### Finding a chosen electron affinity among films with (100) faces

Here the question is which of 17 films with (100) faces gives an electron affinity of 3.752 eV. A deviation of 0.100 eV is allowed. The electron affinity is calculated candidate by candidate, using RPBE in GPAW 26.7.0. These calculations used fixed structures. They had been relaxed earlier with PBEsol.

Each candidate's band gap comes from an earlier calculation. The table gathers these values.

| candidate | crystal structure | film | band gap (eV) |
|---|---|---|---|
| Si2Sn(100) | I4_1/amd | 4.1 Å, H-capped | 1.409 |
| ZrO2(100) | – | 8 Å, O at the surface | 3.722 |
| SiO2(100) | Pna2_1 | 5.1 Å | 5.759 |
| GaIn2P3(100) | Imm2 | 8.1 Å | 1.397 |
| Sn2SeS(100) | Pmn2_1 | 6.2 Å | 0.654 |
| AlGa3O6(100) | – | 12 Å, Al at the surface | 2.602 |
| GaInTe5(100) | I-4 | 7.9 Å | 1.254 |
| K2PtH4(100) | I4/mmm | 14.2 Å | 2.664 |
| TaNO(100) | C2/m | 12.4 Å | 2.121 |
| Al2O3(100) | – | 12 Å, Al at the surface | 4.521 |
| Al5As2P3(100) | Imm2 | 7.9 Å | 1.347 |
| Li2GeO3(100) | Cmc2_1 | 9.6 Å | 3.906 |
| CuAgAs2S2(100) | Pmn2_1 | 5.7 Å | 1.088 |
| Al3InO6(100) | – | 12 Å, In at the surface | 3.234 |
| AgIO4(100) | I-42m | 5.2 Å | 1.153 |
| ZnCl2(100) | Pna2_1 | 12.8 Å | 3.315 |
| Cd4HgTe5(100) | I-4 | 5.1 Å | 1.803 |

Earlier results cover films with (100) faces. In them, the electron affinity is mostly smaller where the band gap is larger. This helps decide which candidate to try. First comes Si2Sn(100). Its result is 3.182 eV. The value is too low. The next crystal, CuAgAs2S2(100), has a smaller band gap: 1.088 eV. It gives 3.702 eV. The search ends here. This crystal is the one sought.